Among 13 crystals that contain indium, the one with a band gap of 1.496 eV, within 0.070 eV, is sought. The band gap is calculated for one candidate at a time, with AM05 in Elk 10.4.9. Relaxation of the structures was done beforehand, with PBEsol.

The candidates are listed below, with their known mean atomic mass.

| candidate | structure | mean atomic mass (u) |
|---|---|---|
| In2O | Pn-3m | 81.9 |
| InPt3 | Cu3Au type | 175.0 |
| GaInAs2 | P-4m2 | 83.6 |
| YScIn2N4 | Imma | 52.4 |
| ScAl2InN4 | P3m1 | 33.7 |
| Al3InN4 | P3m1 | 31.5 |
| InAs | zinc blende | 94.9 |
| AlInAsP | P3m1 | 61.9 |
| In6Br3N | Fm-3m | 94.3 |
| TiIn | CsCl type | 81.3 |
| YInN2 | R-3m | 57.9 |
| In4AsP3 | I-42m | 78.4 |
| ScInN2 | P3m1 | 46.9 |

For crystals that contain indium, earlier results indicate that a higher mean atomic mass mostly goes with a smaller band gap. The candidates are chosen with this in mind.

The first choice is YScIn2N4, with a result of 0.245 eV.

The result is too low. A lower mean atomic mass is therefore sought. ScAl2InN4 is chosen (33.7 u), and it gives 1.632 eV.

The result is too high. A higher mean atomic mass is therefore sought. ScInN2 is chosen (46.9 u), and it gives 1.524 eV.

This crystal meets the requirement. The search is finished after three runs.